Determination of the strain along [010] under uniaxial stress at which Sr2CaTi3O9 (Cmmm) attains a prescribed transverse strain

For Sr2CaTi3O9 (Cmmm), the strain along [010] under uniaxial stress is sought at which the transverse strain equals -0.239 % within a tolerance of 0.050 %. The calculations are done with LDA in GPAW. A run may be performed at each of the settings -2, -1, +1 and +2 %, but at no other setting.

The first run, at +2 %, gives -0.495 %.

The result so far is too low, and since a crystal that is stretched in one direction usually shrinks across it, the setting +1 % is the appropriate next step. It gives -0.252 %.

The result agrees with the target of -0.239 % within the tolerance, so the search is complete after two runs.